# A crystal with a set formation energy, sought among crystals that contain calcium

Using SevenNet-0 in SevenNet, we calculate the formation energy of one candidate after another from 15 crystals that contain calcium until one comes within 0.10 eV/atom of -3.24 eV/atom. Earlier calculations give the volume per atom for every candidate, as set out in the following table.

\begin{tabular}{lrr}
\hline
candidate & structure & volume per atom (Å³) \\
\hline
CaHf2ZnO4F4 & Cm & 12.2 \\
Sr2Ca2As2O & Imm2 & 25.6 \\
Ca2SiGeSn2O10 & C2 & 13.0 \\
Ca2Pd3Ge & R-3m & 19.1 \\
Ca6TiO8 & Fm-3m & 14.3 \\
Ca2TiPbO6 & Fm-3m & 13.4 \\
CaLaBi & I4/mmm & 33.6 \\
Ca2HfRuO6 & P4/mmm & 13.0 \\
CaI2 & Pnnm & 42.9 \\
Ca3SnSe & Pm-3m & 31.9 \\
CaZn2O3 & P3m1 & 14.2 \\
CaSi2 & CdI2 type & 21.7 \\
Ca2ZrHfO6 & P4/mmm & 14.1 \\
Ca8BiSb3O2 & Amm2 & 26.3 \\
SrCaHf2O6 & Pmm2 & 14.1 \\
\hline
\end{tabular}

The choice is guided by earlier results for crystals that contain calcium, in which those with a larger volume per atom mostly have a higher formation energy as well. The first candidate is CaZn2O3, whose formation energy comes out as -1.86 eV/atom. That is too high, so the next candidate is a crystal with a smaller volume per atom: CaHf2ZnO4F4, whose volume per atom is 12.2 Å³. It gives -3.20 eV/atom. This crystal meets the requirement, and the search is complete.